GaIn5N6 (P31m): strain along [1-100] under uniaxial stress required for a specified volume per atom

This search looks for the strain along [1-100] under uniaxial stress that brings the volume per atom of GaIn5N6 (P31m) to 14.51 Å³, to within 0.01 Å³, using LDA calculations in VASP. The set of permitted settings is limited to 0, +1, +2 and +3 %.

At 0 %, the first run yields 14.35 Å³. The current value is too low. Since stretching a crystal usually gives it more volume, the next run uses +1 %, which gives 14.41 Å³. The last two runs define a straight line that meets the target at about +2.7 %. The nearest possible setting, +3 %, yields 14.51 Å³. This is within the tolerance of the target, and the search ends after three runs.